This section determines the strain along [100] under uniaxial stress at which the band gap of Ga2InP3 (I-4m2) equals 1.86 eV to within 0.01 eV, using HSE06@PBE calculations in GPAW. The calculations were performed on structures relaxed beforehand with r2SCAN. Within the present scheme, calculations are possible exclusively at -3.6, -2.4, -1.2 and 0 %.

The first run, at 0 %, gives 1.95 eV. The search began at an extreme of the available settings. The value obtained there was too high, which leaves only settings on one side. Of these, −1.2 % is taken next and gives 1.93 eV.

The value moved towards the target but not far enough. Continuing in the same direction, the run at −3.6 % gives 1.82 eV. A linear estimate from the last two runs gives about −2.7 %. Since −2.4 % is the nearest available setting, it is used next, yielding 1.89 eV. The available settings do not include one that reaches 1.86 eV within the tolerance. The results for the neighbouring settings −3.6 % and −2.4 % lie on either side of it, with −2.4 % the closer at 1.89 eV. Linear interpolation between these results gives about −2.9 %.